We look among 13 crystals of two elements for one with a density of 12.441 g/cm³, within 0.300 g/cm³. The density is calculated for one candidate at a time, with PET-OMat-S in UPET. The table lists the mean atomic mass of each candidate, which is already known.

| candidate | mean atomic mass (u) |
|---|---|
| MoTe2 (Pa-3) | 117.0 |
| GaIn (C2/m) | 92.3 |
| Co3Ru (R-3m) | 69.5 |
| Rh3Ru7 (P3m1) | 101.6 |
| Co3Pd (P-3m1) | 70.8 |
| Au2P (cubic Laves) | 141.6 |
| CdAg (CsCl type) | 110.1 |
| GaPt (P4/mmm) | 132.4 |
| CsGa3 (I-4m2) | 85.5 |
| ZrSi (rock salt) | 59.7 |
| Al5Co (R-3c) | 32.3 |
| TaAl5 (P6_322) | 52.6 |
| Ag2Au (C2/c) | 137.6 |

Among crystals of two elements, those with a higher mean atomic mass mostly have a higher density, according to earlier results. The search uses this trend.

A first calculation, for TaAl5, gives 5.361 g/cm³.

Since the value is too low, we try MoTe2. Its mean atomic mass of 117.0 u is higher. The result is 7.630 g/cm³.

Below the target, the search moves to a higher mean atomic mass and takes Au2P (141.6 u). This gives 12.244 g/cm³.

This crystal matches the target of 12.441 g/cm³. No further candidates are needed.